The task is to identify, from 14 crystals that contain barium, a crystal whose volume per atom equals 35.07 Å³ within 0.90 Å³. I proceed candidate by candidate, calculating the volume per atom with PBE in VASP 6.6.1.

I list here the mean atomic mass of the candidates, a quantity already available for all of them.

```
candidate	structure	mean atomic mass (u)
BaCd3Se4	Pm-3m	99
Ba3N2	Pm-3m	88
BaMgPF	P4/nmm	53
Ba3Mo	Cu3Au type	127
BaS	NiAs type	85
BaRhH6	Fm-3m	31
BaIn2As2	P2/m	103
Ba2MgSb2	P-3m1	108
Ba2B	R32	95
BaMo2	F-43m	110
BaZn2H6	Fm-3m	30
BaBr	zinc blende	109
BaHf3O2	P6/mmm	117
BaH	I4/mmm	69
```

To choose among the candidates, I rely on a trend seen in earlier results for crystals that contain barium: where the mean atomic mass is higher, the volume per atom is mostly larger as well.

A first calculation, for BaZn2H6, gives 12.92 Å³.

Too low. The next choice is therefore Ba2B, with a higher mean atomic mass of 95 u. Its result is 35.10 Å³.

The search is over: this is the crystal that meets the target of 35.07 Å³.